For CdSiP2 (I-42d), we seek the thickness of a film with (110) faces that yields a minimum direct gap of 1.226 eV to within 0.005 eV, by means of PBEsol calculations in PySCF 2.15.1. Structural relaxation was carried out beforehand at the HSE06 level. The settings considered here are limited to 6, 10, 14 and 18 Å.

The search begins at 10 Å, where the value is 1.088 eV.

With the result too low and only one point available, the trend cannot be inferred, so we also calculate at 18 Å, obtaining 1.225 eV.

Agreement with 1.226 eV is thus achieved within the tolerance, concluding the search after two runs.